To establish the share of Sn replaced by Al that gives V3Sn (Pm-3n) a volume per atom of 14.6 Å³ (tolerance 0.1 Å³), a series of HSE06 calculations was performed with the unnamed plane-wave code. Runs are available at 0, 25, 50, 75 and 100 % and at no other settings.

At 100 %, the initial run gave a value of 13.5 Å³. An extreme setting was used for the first run, and its value fell short of the target. The remaining candidates therefore all lay to one side of it. Moving to 75 % gave 13.9 Å³. From a linear estimate through the last two runs, the target should be reached at roughly 31 %. At 25 %, the closest accessible setting, the value was 14.5 Å³. The result is within the tolerance, and no further runs were needed. In total the search took three runs.